### The formation energy of crystals that contain germanium and the search for a target value

In this section I try to find which of 8 crystals that contain germanium has a formation energy of -0.6071 eV/atom to within 0.0200 eV/atom, calculating the formation energy of one candidate after another with r2SCAN+D3(BJ)-ATM+SOC in the unnamed code.

The mean nearest-neighbour distance of each candidate is already known from earlier calculations and is listed in the table below.

\begin{tabular}{lrr}
\hline
candidate & structure & mean nearest-neighbour distance (Å) \\
\hline
In2GeTe & I-42d & 2.6874 \\
CdCu2GeTe4 & I-42m & 2.6017 \\
YCdGe & P6\_3/mmc & 2.8142 \\
CdCuAgGeTe4 & I-4 & 2.6233 \\
YMgGe & P6\_3/mmc & 2.8297 \\
YAuGe & P6\_3mc & 2.7253 \\
Cu2HgGeS4 & I-42m & 2.2951 \\
CdAg2GeTe4 & I-42m & 2.6847 \\
\hline
\end{tabular}

For crystals that contain germanium, earlier results indicate that a larger mean nearest-neighbour distance usually goes together with a lower formation energy. This helped in deciding which candidate to try.

1. I started with In2GeTe, and its formation energy comes out as -0.2244 eV/atom.
2. This is too high, so the next candidate should have a larger mean nearest-neighbour distance: YCdGe, with a mean nearest-neighbour distance of 2.8142 Å, which gives -0.5422 eV/atom.
3. Since the result is too high, I chose a crystal with a larger mean nearest-neighbour distance next, namely YMgGe (2.8297 Å), and it gives -0.6187 eV/atom.

This is close enough to the target of -0.6071 eV/atom, so this crystal is the one that was sought, found after three runs.